**Choice of biaxial strain in its plane for a set electron affinity of TlI (single layer)**

Which biaxial strain in its plane gives TlI (single layer) an electron affinity of 2.41 eV? The tolerance is 0.01 eV. Runs with r2SCAN in VASP settle this. Each run must use one of the settings 0, +1.5, +3 and +4.5 %.

A first calculation at 0 % yields 2.29 eV. The opening run used the extreme setting at one end. Its value lay below the target. The remaining candidates all lie on one side of it. Of these, +1.5 % comes next. It yields 2.35 eV. By a linear estimate, the target lies near +3.0 %. The next run uses +3 %, which is nearest. It gives 2.41 eV. This value counts as a match for the target of 2.41 eV. The search ends here.